### Finding the biaxial strain in the (001) plane that sets the band gap of KCl (rock salt)

We look for the biaxial strain in the (001) plane at which KCl (rock salt) has a band gap of 7.162 eV. A deviation of up to 0.010 eV is accepted. Each run is a PBE0@PBE calculation with GPAW 26.7.0. All calculations start from structures relaxed with PBE. Runs are only possible at -3.6, -2.4, -1.2 and 0 %.

Run 1 is at −2.4 % and gives 7.228 eV.

The result lies above the target. A second run at −3.6 % should show the direction. It gives 7.291 eV.

Drawing a straight line through the last two results gives about −1.1 %. The next run is at −1.2 %, the nearest option. The result is 7.164 eV.

That is within the tolerance of the target. The search ends here.